## The density of crystals of space group P6_3/mmc and the choice of a candidate

Which of 11 crystals of space group P6_3/mmc has a density of 7.25 g/cm³, within 0.30 g/cm³? The density is calculated with SevenNet-l3i5 in SevenNet 0.13.0 for one candidate at a time.

The mean atomic mass of each candidate is already known and is listed below.

```
candidate	mean atomic mass (u)
Ti3AlN2	33.10
Ti2InC	55.64
Zr2InC	77.32
Al5Co2	36.11
AgBiO2	87.21
IrRu3	123.86
Hf2InC	120.95
NbFe2	68.20
InCoAu	123.57
RbNiCl3	50.10
AlBiO3	56.79
```

Among crystals of space group P6_3/mmc, a higher mean atomic mass has mostly gone together with a higher density in earlier results, and the choice of candidates follows this trend.

1. The calculation for the first candidate, IrRu3, yields 14.60 g/cm³.
2. The value exceeds the target, so the search moves to a lower mean atomic mass, taking AlBiO3 (56.79 u). Its result is 7.18 g/cm³.

This crystal meets the target, and the search ends after two runs.